We looked for the pressure that brings the mean nearest-neighbour distance of LiAl (Fd-3m) to 2.5923 Å, with a tolerance of 0.0090 Å, using PET-MAD-S 1.6 in UPET 0.3.1. The runs were limited to 0, 4, 8 and 12 GPa, so no other settings were available to us.

The run at 0 GPa comes out at 2.7434 Å. Our current value is too high. From physics we expect that pressure usually brings the atoms closer together. Following that, we chose 8 GPa, and it gave 2.6178 Å. The direction was right but the step too short. At 12 GPa, further along, the result is 2.5720 Å. We could not find a setting that hits 2.5923 Å within the tolerance. It sits between the results of the neighbouring settings 8 GPa and 12 GPa. Of these, 12 GPa comes closest with 2.5720 Å. Drawing a straight line between them suggests the target would be reached at about 10.2 GPa.